Finding the biaxial strain in the (001) plane that gives SnO (Pmn2_1) a chosen minimum direct gap

This record follows a search for the biaxial strain in the (001) plane that brings the minimum direct gap of SnO (Pmn2_1) to 3.02 eV, within 0.02 eV. All runs used HSE06 in VASP 6.6.1. The atomic positions and cell shapes were taken from a prior relaxation with r2SCAN+rVV10. Calculations are available only at the following settings: -2, -1, 0, +1 and +2 %.

The first run, at 0 %, gives 2.77 eV. Too low. Since one point says nothing about the direction, we make a second run at +1 %, which gives 2.89 eV. The last two runs, joined by a straight line, point to about +2.1 %. The nearest available setting is +2 %. It gives 3.01 eV. This is within the tolerance, so the search stops here.